The aim here is to find at which biaxial strain in the (001) plane the density of Ba2Bi2O5 (P2_1/c) comes to 7.136 g/cm³, within 0.020 g/cm³. I answer this with PBE calculations in VASP. Calculations can be carried out only at the following settings: -2.4, -1.2, 0, +1.2 and +2.4 %.

I began at 0 % and obtained 7.223 g/cm³.

It is known that stretching a crystal usually lowers its density. As my value so far was too high, I moved to +1.2 %, where the calculation gave 7.124 g/cm³. The result agrees with the target within the tolerance, and the search was complete after two runs.